Which of the 16 sheets that contain tellurium has an effective electron mass within 0.020 mₑ of 0.135 mₑ? I calculated the candidates in turn with r2SCAN+D3(BJ), using VASP 6.6.1.

The minimum direct gap of each candidate is known from earlier calculations and is listed below.

| candidate | form | minimum direct gap (eV) |
|---|---|---|
| W2TeS3 | single layer | 1.74 |
| In6TeSe2S3 | single layer | 1.83 |
| InSiTe3 | single layer | 1.17 |
| Sb2Te3 | 2 layers | 0.62 |
| GaIn3Te4 | 3 layers | 0.99 |
| GaSb3Te2SeS3 | single layer | 0.75 |
| CdMoTeO6 | 2 layers | 3.57 |
| Mo2TeSe2S | single layer | 1.46 |
| W3MoTeS7 | 2 layers | 1.30 |
| Ga3In3TeSe5 | single layer | 2.15 |
| In4Te2SeS | single layer | 1.41 |
| W2TeSe3 | single layer | 1.55 |
| Ga3In3Te2Se4 | 2 layers | 1.46 |
| As2Te3 | single layer | 0.93 |
| BiSb3Te5Se | single layer | 1.05 |
| BiSb3Te4Se2 | 2 layers | 0.66 |

The choice of the next candidate is guided by earlier results for sheets that contain tellurium, in which a larger minimum direct gap mostly coincided with a larger effective electron mass.

The first candidate is W2TeS3, with a calculated effective electron mass of 0.425 mₑ. The value is too high. Moving to a smaller minimum direct gap, the next candidate was As2Te3, with 0.93 eV, and it gave 0.134 mₑ. The target is met by As2Te3, with 0.134 mₑ. In total, two runs were needed.